# Target minimum direct gap among crystals of three elements

The question here is which of the 16 crystals of three elements comes to a minimum direct gap of 1.688 eV, to within 0.100 eV. Calculations are done one candidate at a time, with HSE06@PBE in GPAW 26.7.0. The calculations use structures previously relaxed with a different method, PBE. The candidates and their previously known mean atomic mass are listed here.

```
candidate         mean atomic mass (u)
Al2B3As5 (C2)                       46
SiAs2O7 (P6_3/m)                    29
Mg2SeS (P-4m2)                      40
HfSn3O8 (Pmm2)                      55
Mg2AsBr (R-3m)                      51
ZnBeS2 (P3m1)                       35
Na2HCl (P4/mbm)                     21
TaBi3O7 (P-1)                       84
MgCdSe2 (P3m1)                      74
Hf5SnN8 (F-43m)                     80
Zn3CdO4 (P3m1)                      47
SrZn2As2 (P-3m1)                    74
MgGa2O4 (R3m)                       33
In2Ge2O7 (C2/m)                     44
ZnHg2Se3 (C2)                      117
ZnCd2Se3 (I-4m2)                    88
```

Earlier results for crystals of three elements show that those with a higher mean atomic mass mostly have a smaller minimum direct gap, and this guided the choice of candidates. Starting with SrZn2As2, the calculated minimum direct gap is 0.903 eV. To bring the value up, a candidate with a lower mean atomic mass is needed. Mg2AsBr, whose mean atomic mass is 51 u, gives 1.553 eV. On a linear estimate the target corresponds to a mean atomic mass of about 46 u. Among those left, Al2B3As5 lies closest with 46 u. Its result is 2.312 eV. To bring the value down, a candidate with a higher mean atomic mass is needed. Zn3CdO4, whose mean atomic mass is 47 u, gives 1.676 eV. That matches 1.688 eV closely enough, so the search stops after four runs.